Target density for Zr2HfTiO8 (P-42m): search over strain along [001] under uniaxial stress

Task: find the strain along [001] under uniaxial stress at which the density of Zr2HfTiO8 (P-42m) reaches 6.966 g/cm³, within 0.005 g/cm³. Each run calculates the density with PBEsol in ABINIT. Each run must use one of the following settings: -3, -2, -1 and 0 %.

A first run at -3 % yields 7.060 g/cm³.

With the value too high, the search moves toward -2 % because stretching a crystal usually lowers its density. That run gives 7.029 g/cm³.

The last two runs give a linear estimate of about 0.0 %, so the next run is at 0 %, the nearest available setting. It gives 6.968 g/cm³.

That is close enough to 6.966 g/cm³, and no further runs are made.